### Strain along [100] under uniaxial stress needed for a chosen uniaxial stress in Fe2Ni9Pt (Cmmm)

We look for the strain along [100] under uniaxial stress at which Fe2Ni9Pt (Cmmm) has a uniaxial stress of −1.818 GPa. A deviation of up to 0.300 GPa is accepted. Each run is an EAM calculation with LAMMPS. Only the settings -1.6, -0.8, +0.8 and +1.6 % are available for runs.

The search begins at +1.6 %, with a result of 2.848 GPa. The search stands at a value that is too high. It is known that more stretching needs more tensile stress. Following that, the next setting is +0.8 %. It gives 1.528 GPa. Drawing a straight line through the last two results gives about −1.23 %. The next run is at −1.6 %, the nearest option. The result is −3.607 GPa. The last two runs suggest, by a straight line, a setting of about −0.76 %. The closest we can use is −0.8 %. It gives −1.706 GPa. That is within the tolerance of the target. The search ends here.